**Locating a target ionisation energy within films with (11-20) faces**

Target: ionisation energy of 6.060 eV, tolerance 0.050 eV. Candidates: 9 films with (11-20) faces. Method: PBEsol. Program: VASP 6.6.1. Calculations are made one candidate at a time.

Earlier calculations give the following values of band gap for the candidates.

```
candidate	crystal structure	film	band gap (eV)
GaIn3P4(11-20)	R3m	6.1 Å	0.51
SnPbSeS(11-20)	R3m	4.2 Å	1.33
BeO(11-20)	wurtzite	6.7 Å	5.86
LiCrPBr(11-20)	P3m1	5.3 Å	0.29
GaInSbAs(11-20)	R3m	6.5 Å	0.17
MgZn2CdO4(11-20)	P3m1	5.0 Å	1.44
Zn3Hg2S5(11-20)	R3m	7.8 Å	1.49
AlIn4Sb2P3(11-20)	R3m	6.4 Å	0.37
Li2Ag2BrCl3(11-20)	R3m	7.6 Å	2.54
```

For films with (11-20) faces, earlier results indicate that band gap and ionisation energy mostly rise together: a larger band gap goes with a higher ionisation energy. This relation is used to select candidates.

The search begins with SnPbSeS(11-20), which gives 4.723 eV. Below target. Selecting a larger band gap: BeO(11-20), band gap 5.86 eV, result 7.235 eV. To lower the result, Li2Ag2BrCl3(11-20) is chosen, whose band gap is smaller (2.54 eV). Its value is 6.086 eV. The search is complete: the crystal sought has been identified after three runs.